Which of 10 crystals of three elements reaches a minimum direct gap of 4.6 eV, within 0.1 eV? To answer this, the minimum direct gap is computed with LDA in Quantum ESPRESSO 7.5 for one candidate at a time. The structures used here were relaxed beforehand with PBE, a separate method from the one used for the properties.

Already known for every candidate, the mean atomic mass is given in the following table.

```
candidate,structure,mean atomic mass (u)
LaSbO3,P2_1/m,61.73
NaFeN,P6_3mc,30.95
SiCO4,C222_1,17.35
HfGeO3,Amm2,59.82
KNO3,R3m,20.22
TaNbO5,Pm,50.55
AlGa2N3,Imm2,34.74
NbAg3O4,C2/c,60.06
Zn2SeS,P3m1,60.45
SrCO3,Pnma,29.53
```

Earlier results for crystals of three elements indicate that a higher mean atomic mass mostly goes with a smaller minimum direct gap, and the workflow uses this to choose among the candidates. Starting the search, AlGa2N3 is calculated first and gives 2.3 eV. The result falls short of the target, so the search moves to SiCO4, whose mean atomic mass of 17.35 u is lower. It gives 6.1 eV. The linear estimate from the last two results is a mean atomic mass of about 24.21 u. Among those left, KNO3 lies closest (20.22 u) and gives 2.9 eV. After three runs, the workflow stops without a crystal that meets the target of 4.6 eV. The results and the search rule both point to a mean atomic mass between 17.35 u and 20.22 u, but no candidate left untried lies there. Of the crystals computed, SiCO4 came nearest, with 6.1 eV.